Selection among crystals of four elements by mean nearest-neighbour distance

From a set of 17 crystals of four elements, a crystal with a mean nearest-neighbour distance of 2.82 Å is sought, with a tolerance of 0.03 Å. The mean nearest-neighbour distance is computed for one candidate at a time using MACE-MPA-0 in MACE. The known values of mean atomic mass for the candidates are given below.

| candidate | mean atomic mass (u) |
|---|---|
| KLi3Nb4O12 (R3) | 31.2 |
| Cd2PbSeS2 (P3m1) | 95.9 |
| TiNb2SiC4 (P3m1) | 38.7 |
| ZnCdCu8O10 (R-3m) | 42.3 |
| ZnSnTeC (R3m) | 80.9 |
| Hf2TiNbO8 (P-4m2) | 52.1 |
| Na2Li2TeO (R-3m) | 33.9 |
| YFeNi4Se8 (F-43m) | 72.2 |
| Al2In6SbAs7 (Amm2) | 86.8 |
| BaCaTa2O6 (P4/mmm) | 63.5 |
| ZrTiNb2O8 (I4/mmm) | 37.7 |
| Rb2La2Sb2O (Imm2) | 101.2 |
| Li4ZnAg2Sn (R3m) | 53.4 |
| CaLu2ZrCu4 (R-3m) | 91.9 |
| HfSnPb2O6 (I4/m) | 80.8 |
| Ni3PdPt4Si8 (Pm) | 80.5 |
| BaCaLi2H6 (Fm-3m) | 19.7 |

Among crystals of four elements, a higher mean atomic mass has mostly been found together with a larger mean nearest-neighbour distance in earlier results, and the search is directed accordingly.

1. Starting with Al2In6SbAs7, the result obtained is 2.59 Å.
2. As the result is too low, a candidate with a higher mean atomic mass is taken next. For Rb2La2Sb2O (101.2 u), the calculation gives 2.83 Å.

This crystal meets the criterion, and no further candidates need to be examined.